We search among 12 crystals that contain phosphorus for one whose shear modulus equals 14.4 GPa to within 0.8 GPa. Each candidate is calculated in turn, using SevenNet-0 in SevenNet. The formation energy of every candidate is already known from earlier calculations, as the following table shows.

| candidate | structure | formation energy (eV/atom) |
|---|---|---|
| AlGa3In2P6 | P3m1 | −0.37 |
| LiNi6P4 | P-6m2 | −0.58 |
| GaIn2As2P | Imm2 | −0.26 |
| In3SbAsP | P3m1 | −0.16 |
| Nb2AsP | Imm2 | −0.78 |
| GaIn4As2P3 | I-4m2 | −0.24 |
| Al6AsP5 | P-4m2 | −0.62 |
| Al2In3BP6 | Cm | −0.23 |
| Al3SbAsP | Imm2 | −0.41 |
| Ga3SbAsP | Imm2 | −0.28 |
| In3SbAsP | Imm2 | −0.16 |
| AlGa4P4N | Cm | −0.36 |

Since earlier results for crystals that contain phosphorus show that a higher formation energy mostly goes with a lower shear modulus, the formation energy of each candidate serves as a guide in choosing which one to try.

The search begins with LiNi6P4, which yields 35.6 GPa. Because the last value is too high, the next candidate should have a higher formation energy. Al2In3BP6, at −0.23 eV/atom, is chosen and yields 26.5 GPa. Being above the target, the result points toward a higher formation energy, so we calculate In3SbAsP (P3m1) (−0.16 eV/atom) and find 13.7 GPa. This crystal is therefore the one the search was looking for.